### Target band gap among crystals of space group P3m1

Target: a band gap of 1.160 eV within 0.200 eV, among 17 crystals of space group P3m1. Each candidate is calculated in turn with PBEsol0 in VASP 6.6.1. All calculations use structures relaxed earlier with PBEsol. Already known for all candidates is the mean atomic mass:

| candidate | mean atomic mass (u) |
|---|---|
| In2SbAs | 106.6 |
| YAl2N3 | 30.8 |
| MgHgO2 | 64.2 |
| LaYO3 | 55.2 |
| ScAl2N3 | 23.5 |
| TiSiC2 | 25.0 |
| Zn2Sn2SeS3 | 67.9 |
| ScAlInN3 | 38.1 |
| In2AsP | 83.9 |
| Al2GaN3 | 27.6 |
| Al2GaIn3Sb6 | 99.9 |
| YAlInN3 | 45.5 |
| Al2GaAs3 | 58.1 |
| LaNdO3 | 66.2 |
| YScAl2In2N6 | 41.8 |
| ScCuS2 | 43.2 |
| SiC | 20.0 |

Among crystals of space group P3m1, those with a higher mean atomic mass have mostly had a smaller band gap in earlier results, and the choice of candidates follows this.

ScAl2N3 comes first and gives 4.883 eV. To bring the value down, In2AsP with a higher mean atomic mass (83.9 u) is calculated next: 1.542 eV. By a straight line through the last two results, the target lies at a mean atomic mass of about 90.8 u. Al2GaIn3Sb6 (99.9 u) is nearest and yields 1.141 eV. This crystal meets the target 1.160 eV within the tolerance and ends the search after three runs.